### Biaxial strain in the (010) plane as a means of setting the minimum direct gap of InOF (Fddd)

The aim is to find the biaxial strain in the (010) plane at which InOF (Fddd) has a minimum direct gap of 2.773 eV, to within 0.010 eV. Calculations were carried out with HSE06@PBE in GPAW 26.7.0. The crystal structures used here had previously been relaxed with PBE. The setting may take the values -0.75, 0, +0.75 and +1.5 % and no others.

The first run, at 0 %, gives 2.856 eV. Being above the target, the first value does not by itself indicate how to proceed, so +1.5 % is tried next and gives 2.687 eV. Fitting a straight line to the two most recent points suggests about +0.74 %. The closest setting that can be used is +0.75 %, where the result is 2.772 eV. The tolerance is satisfied with this run, which concludes the search after three runs.

For reference, the runs are summarised below in the order of their execution.

| strain (%) | minimum direct gap (eV) |
|---|---|
| 0 | 2.856 |
| 1.5 | 2.687 |
| 0.75 | 2.772 |